Finding the biaxial strain in the (001) plane that gives Zn6Al3GaO12 (Cm) a target band gap

This workflow looks for the biaxial strain in the (001) plane that brings the band gap of Zn6Al3GaO12 (Cm) to 1.92 eV, with a tolerance of 0.01 eV. The calculations use r2SCAN in VASP 6.6.1. Runs are available only at the following settings: -1, 0, +1 and +2 %.

A first run is made at 0 %. It gives 2.07 eV. The result lies above the target. With only one run, the direction is not yet known, so the next run is placed at −1 %. It gives 2.11 eV.

The result moved away from the target. The search therefore turns to the other side, at +1 %, which gives 1.99 eV. From the last two runs, a linear estimate puts the target at about +2.2 %. The run is made at +2 %, the nearest available setting, and gives 1.92 eV. This value matches 1.92 eV within the tolerance, which ends the search.